Which thickness of a film with (001) faces gives MgC2 (I4/mmm) a band gap of 3.67 eV, allowing 0.05 eV? The answer comes from calculations with HSE06@PBE, run in GPAW. The crystal structures had been relaxed with PBE before these calculations. Runs can only be done at 5.6, 8.4, 11.3 and 14.1 Å. Nothing in between is available.

A first run at 14.1 Å gives a value of 3.46 eV. Run 1 was at an end of the available range. The value was too low. The search continues on the one remaining side. Setting 11.3 Å gives 3.66 eV. This lies within the tolerance, and the search ends.